We search for the share of C replaced by Ge that brings the heat capacity at 300 K of SiC (zinc blende) to 14 J/(K·mol of atoms) within 1 J/(K·mol of atoms), using PET-OMAD-S in UPET 0.3.1. Runs are available at 0, 25, 75 and 100 % and at no other setting.

A first calculation at 75 % gives 21 J/(K·mol of atoms).

Since the value exceeds the target and one run gives no direction, we add a run at 0 %. It returns 14 J/(K·mol of atoms).

That meets the target of 14 J/(K·mol of atoms) within the tolerance, and the search stops after two runs.